I am looking for the strain along [110] under uniaxial stress at which the uniaxial stress of CdGeAs2 (I-42d) comes to -1.2 GPa (within 0.2 GPa), using PBEsol in the unnamed plane-wave code. I can only run calculations at the following settings: -3, -1.5, +1.5 and +3 %.

I started at +1.5 %, which gives 1.1 GPa. The value so far was too high. Since more stretching needs more tensile stress, I moved to -3 %, on the side this points to, and obtained -2.4 GPa.

Drawing a straight line through the last two results, I estimate the target at roughly -1.5 %. I ran the closest available setting, -1.5 %, and got -1.2 GPa. This result lies within the tolerance, and I ended the search at this point.